Among 9 crystals that contain manganese, a crystal with a Fermi velocity of 6.47 ×10⁵ m/s ± 0.20 ×10⁵ m/s is sought. Candidates are calculated one after another using VASP 6.6.1 at the r2SCAN+rVV10 level. The geometries were taken from an earlier relaxation with PBEsol.

For guidance, the mean atomic mass of every candidate, known in advance, is tabulated below.

| candidate | structure | mean atomic mass (u) |
|---|---|---|
| MnFeNi | I4mm | 56.49 |
| MnPd2Sb | Heusler | 97.38 |
| Mn3Pd | Cu3Au type | 67.81 |
| MnFeNiPt | P4mm | 91.14 |
| MnWSi2 | Amm2 | 73.74 |
| MnAlAgPt | F-43m | 96.22 |
| MnFe | CsCl type | 55.39 |
| Mn2AsCl | P3m1 | 55.06 |
| MnAlFe2 | Heusler | 48.40 |

Among crystals that contain manganese, a higher mean atomic mass has mostly been found together with a higher Fermi velocity in earlier results, and the search is guided accordingly.

The search begins with Mn2AsCl, giving 1.93 ×10⁵ m/s.

Being below the target, the result points to a higher mean atomic mass. For MnFeNiPt (mean atomic mass 91.14 u), the calculation gave 4.87 ×10⁵ m/s.

To bring the value up, the next pick had a higher mean atomic mass. It was MnPd2Sb, whose mean atomic mass was 97.38 u, and the result was 6.61 ×10⁵ m/s.

The result lies within the tolerance, and the crystal is taken as the one that was looked for.